This section describes a search for the biaxial strain in the (010) plane that brings the effective hole mass of Al2In2SeS3 (Pm) to 0.496 mₑ, with a tolerance of 0.004 mₑ. All runs use PBEsol in GPAW. The available settings are limited to -1.5, -0.75, 0, +0.75 and +1.5 %, and no runs are possible at other values.

A first calculation at -0.75 % yields 0.479 mₑ. The value obtained so far lies below the target. To determine the direction in which to proceed, a run at +0.75 % is added, and 0.521 mₑ is obtained. A straight line through the last two runs reaches the target at about -0.14 %. The nearest available setting, 0 %, is used next and gives 0.495 mₑ. The search therefore ends, the target of 0.496 mₑ having been reached within the tolerance after three runs.